Ge (P6_3/mmc) and thickness of a hydrogen-capped film with (10-10) faces: a step-by-step search for a wanted ionisation energy

Suppose we want the ionisation energy of Ge (P6_3/mmc) to be 4.42 eV, within 0.02 eV. At which thickness of a hydrogen-capped film with (10-10) faces does this happen? We find out through calculations with WC, run in SIESTA 5.4.2. It is important to know that the atomic positions and cell shapes came from an earlier relaxation with PBEsol. Only 6.9, 10.4, 13.9 and 17.3 Å are available as settings for the runs, and any answer must be chosen from among them.

Our first calculation, at 13.9 Å, yields 4.15 eV.

The value is below the target. Since one run does not show the direction, we try 6.9 Å next and get 4.41 eV.

That result is close enough to the target, 4.42 eV, and the search ends after two runs.